### Which of the crystals of space group R3m that contain sulfur has the wanted minimum direct gap?

The goal here is to find, among 8 crystals of space group R3m that contain sulfur, a crystal with a minimum direct gap of 0.4 eV, within 0.1 eV. Each candidate is calculated separately with PBE in CP2K 2026.2. The crystal structures were relaxed beforehand with LDA, a different method from the one used for these calculations. The following table shows the known mean atomic mass of each candidate.

```
candidate    mean atomic mass (u)
HgPbTeS                       142
MgZn4S5                        45
Zn5Se2S3                       58
Mg2SeS                         40
Cd5Te4S                       110
ZnS                            49
MgZn3CdS5                      49
Zn3Cd2Se2S3                    68
```

We can narrow the search with a trend seen in earlier results for crystals of space group R3m that contain sulfur: those with a higher mean atomic mass mostly have a smaller minimum direct gap.

1. The first candidate is Zn5Se2S3, with a minimum direct gap of 1.7 eV.
2. Since the result is above the target, we look for a higher mean atomic mass. Cd5Te4S, at 110 u, gives 0.4 eV.

With a result this close to 0.4 eV, this crystal is the answer, found after two runs.